# Locating the strain along [0001] under uniaxial stress that yields a desired transverse strain for Sc5Al2N7 (R-3m)

We determine the strain along [0001] under uniaxial stress at which Sc5Al2N7 (R-3m) attains a transverse strain of −0.15 % to within 0.03 %, using PBE in VASP 6.6.1. No setting other than -2, -1, +1 and +2 % can be sampled.

The first run, at +2 %, gives −0.30 %. +1 % is chosen next because the value is too low and a crystal that is stretched in one direction usually shrinks across it. This run gives −0.16 %. No further adjustment is required, as this result meets the tolerance.